### Finding the thickness of a film with (110) faces that gives NiSi2 (fluorite) a chosen work function

The thickness of a film with (110) faces is varied until the work function of NiSi2 (fluorite) comes to 4.245 eV, within 0.010 eV. The runs use revPBE in SIESTA. The structures were relaxed with a different method, PBEsol, before these calculations. A run can be set up at 3.8, 7.6, 11.4 and 15.2 Å, but not at any other setting.

A first run at 7.6 Å gives 4.416 eV. That is too high. One run does not show which way to go, so a second run is made at 15.2 Å. It gives 4.451 eV. This went the wrong way. The search turns to the other side, at 3.8 Å, which gives 4.243 eV. That lies within the tolerance around the target of 4.245 eV. The search stops here.

All runs are collected here in the order they were carried out.

| thickness (Å) | work function (eV) |
|---|---|
| 7.6 | 4.416 |
| 15.2 | 4.451 |
| 3.8 | 4.243 |